The target was a band gap of 4.631 eV, within 0.200 eV, and the candidates were 9 crystals that contain magnesium. I calculated them one at a time with G0W0@HSE06 in VASP 6.6.1. Before these runs, the structures had already been relaxed with PBEsol. Here is the mean atomic mass for each candidate, which was known beforehand.

| candidate | structure | mean atomic mass (u) |
|---|---|---|
| MgZn3Ge2O8 | R-3m | 35.3 |
| MgZnCd2Te4 | Cm | 103.1 |
| MgZnS2 | P-4m2 | 38.5 |
| Mg3ZnTe4 | Cm | 81.1 |
| Mg2ZnHgTe4 | Cm | 103.1 |
| MgAlGaO4 | Imma | 26.4 |
| Mg3ZnGe2O8 | R-3m | 29.4 |
| Mg2ZnCdTe4 | Cm | 92.1 |
| Mg2GeO4 | spinel | 26.5 |

For crystals that contain magnesium, a higher mean atomic mass had mostly gone with a smaller band gap in earlier results. I chose candidates with that in mind.

The first candidate was MgAlGaO4, and its band gap came out as 6.887 eV.

Since the value was too high, I went for Mg2ZnCdTe4, with a higher mean atomic mass of 92.1 u. It came out at 2.915 eV.

The result fell short, so the next pick was MgZnS2, which has a lower mean atomic mass (38.5 u). That gave 4.637 eV.

That matched the target of 4.631 eV within the tolerance, which made this crystal the answer.